Take Nb5MoN6 (P-6m2). We change its biaxial strain in the (0001) plane until the density is 8.33 g/cm³, within 0.02 g/cm³. The calculations are PBEsol, done in VASP. Nothing between the listed points is computed. The available settings are -1.6, -0.8, 0, +0.8 and +1.6 %.

The search begins at 0 %, which gives 8.47 g/cm³. The value came out too high. What we know is that stretching a crystal usually lowers its density. So +0.8 % is the sensible next step. It gives 8.37 g/cm³. The value improved but has not reached the target. So we continue to +1.6 %, which gives 8.26 g/cm³. So no available setting meets the target of 8.33 g/cm³. The neighbours +0.8 % and +1.6 % bracket it. Both results miss the tolerance. The nearer one is +0.8 %, giving 8.37 g/cm³. A linear estimate puts the target at about +1.09 %.

Every run described above is in the next table. The rows follow the order of the runs.

| strain (%) | density (g/cm³) |
|---|---|
| 0 | 8.47 |
| 0.8 | 8.37 |
| 1.6 | 8.26 |